Which of 9 crystals that contain aluminium has a volume per atom of 9.74 Å³, within 0.50 Å³? The volume per atom is calculated with PET-OMAD-S in UPET, one candidate at a time. The table below gives the known mean atomic mass of each candidate.

```
candidate    structure  mean atomic mass (u)
Al2Ga2AsN3          Pm                    39
Al3GaSb2As2       Fmm2                    68
Al3In2N5          R-3m                    38
AlGaIn2O6           Cm                    42
Al3Cu2           P-3m1                    42
AlGa2In2N5        Imm2                    47
Lu2ScAlO6          R-3                    52
Al2CuAgS4        I-42m                    44
Al2GaIn4P7         R3m                    57
```

Among crystals that contain aluminium, earlier results link a higher mean atomic mass to a larger volume per atom in most cases. This guides the search.

1. The first candidate is Al2CuAgS4. Its volume per atom comes out at 19.29 Å³.
2. Since the result is too high, Al3In2N5 comes next. Its mean atomic mass of 38 u is lower. The calculation gives 9.96 Å³.

This is the crystal that was sought.